### Finding the strain along [100] under uniaxial stress that gives As4TeSeS4 (Imm2) the wanted uniaxial stress

What we want is the strain along [100] under uniaxial stress at which As4TeSeS4 (Imm2) has a uniaxial stress of 0.9 GPa, give or take 0.2 GPa. To find it, we run PET-MAD-S 1.6+D3(BJ) calculations in UPET. Our options for the calculation are -3, -1.5, +1.5 and +3 %. Any answer has to be one of these.

First we try -3 %, which gives -2.2 GPa. With the value too low, and given that more stretching needs more tensile stress, the next setting to try is -1.5 %. It gives -1.0 GPa. Put a straight line through the last two results and it crosses the target around +0.9 %. The closest setting on offer is +1.5 %, which gives 0.9 GPa. That is within the tolerance, so we stop.